Which of 9 crystals that contain bismuth has a band gap of 4.55 eV, within 0.10 eV? The band gap is calculated for one candidate at a time with PBE in FLEUR MaX-R8.1. Before these calculations, the structures were relaxed with LDA.

The table below lists the mean atomic masses of the candidates, which are already known.

| candidate | mean atomic mass (u) |
|---|---|
| AgBiF4 (R-3m) | 65.5 |
| NaBiF4 (R-3m) | 51.3 |
| CsBiF6 (R-3) | 57.0 |
| Ag3Bi (Cu3Au type) | 133.1 |
| Al2BiAs (R3m) | 84.5 |
| TaPb2BiO6 (Fm-3m) | 90.0 |
| Cs2LiBiCl6 (P4/mmm) | 69.4 |
| SmBi (rock salt) | 179.7 |
| InBi3N4 (Pm-3m) | 99.7 |

Among crystals that contain bismuth, a higher mean atomic mass has in earlier results mostly gone together with a smaller band gap. The search draws on this tendency. The first candidate is Ag3Bi. Its band gap comes out as 0.00 eV. The result falls short of the target. We therefore turn to NaBiF4, whose mean atomic mass of 51.3 u is lower. Its value is 4.60 eV. This meets the target of 4.55 eV within the tolerance. The crystal sought has been found after two runs.